Calculations with the unnamed plane-wave code, using r2SCAN+rVV10, are employed to determine the share of N replaced by C at which the lattice parameter a of Al4B4AsN7 (Pm) equals 6.9686 Å to within 0.0200 Å. Calculations are, however, available only at 0, 3.57, 7.14 and 14.29 %, so the answer must be drawn from these settings alone.

At 3.57 %, the calculation yields 7.0102 Å.

As the value is above the target and the direction is not yet known, a second point is taken at 7.14 %, giving 7.1275 Å.

The change moved the value away from the target, and 0 %, on the opposite side, is tried next. This yields 6.9196 Å.

Between the neighbouring settings 0 % and 3.57 % the result passes through the target of 6.9686 Å, but neither setting brings it within the tolerance. The nearest result is that of 3.57 %, namely 7.0102 Å. Interpolating linearly, the target would be reached at approximately 1.9 %.